Using PET-OMAD-S in UPET, we look for the biaxial strain in the (11-20) plane at which the volume per atom of Zr2NbN3 (P-3m1) equals 11.66 Å³ to within 0.02 Å³. Keep in mind that calculations are available only at 0, +1.2, +2.4 and +3.6 %, so the answer has to be one of these settings.

The first run, at 0 %, gives 11.34 Å³. So far the result is too low. Recall that stretching a crystal usually gives it more volume. Following that, we try +2.4 % next and obtain 11.66 Å³. At +2.4 % we obtain 11.66 Å³, which is close enough to 11.66 Å³. The search took two runs.